Finding the strain along [11-20] under uniaxial stress at which In4As3P (R3m) reaches a target mean nearest-neighbour distance

The question here is the strain along [11-20] under uniaxial stress at which the mean nearest-neighbour distance of In4As3P (R3m) comes to 2.6026 Å, within 0.0003 Å. It is answered by calculations with PBEsol in VASP. Calculations can be done at -2.4, -1.2, 0, +1.2 and +2.4 % and at no other setting.

The first value, obtained at 0 %, is 2.6014 Å. It is known that stretching a crystal usually moves its atoms apart. With the current value too low, the search continues at +1.2 %, which yields 2.6024 Å. The result lies close enough to 2.6026 Å, so the search stops after two runs.